**Search over the pressure for a specified volume per atom in TaNb2N3 (C2/m)**

The aim here is to find the pressure at which TaNb2N3 (C2/m) has a volume per atom of 10.97 Å³, within 0.02 Å³, using revPBE calculations in SIESTA 5.4.2. The workflow supports runs at the following settings only: 0, 2.5, 5 and 7.5 GPa.

We start at 0 GPa, which gives 11.03 Å³. Because pressure lowers the volume per atom and the current value is too high, the workflow selects 2.5 GPa as the next setting. It returns 10.94 Å³. The workflow reports no suitable setting. The target, 10.97 Å³, falls between the results of the adjacent settings 0 GPa and 2.5 GPa, and neither is within the tolerance. 2.5 GPa is the closer, giving 10.94 Å³. A linear estimate puts the crossing at about 1.7 GPa.